The question here: at what biaxial strain in the (001) plane does the volume per atom of HfSn3O8 (Cmmm) reach 12.526 Å³, within 0.020 Å³? We answer it with SevenNet-0 calculations in SevenNet 0.13.0. In this set of calculations, runs are possible at -1.5, -1, -0.5 and 0 % and nowhere in between.

Our first calculation is at −1 %, and it gives 12.490 Å³. We are too low at the moment. Recall that stretching a crystal usually gives it more volume. Following that, we try −0.5 % next, which gives 12.567 Å³. The results for the neighbouring settings −1 % and −0.5 % bracket 12.526 Å³, but both fall outside the tolerance. The nearest is −1 %, at 12.490 Å³. If we interpolate in a straight line, the target sits at about −0.77 %.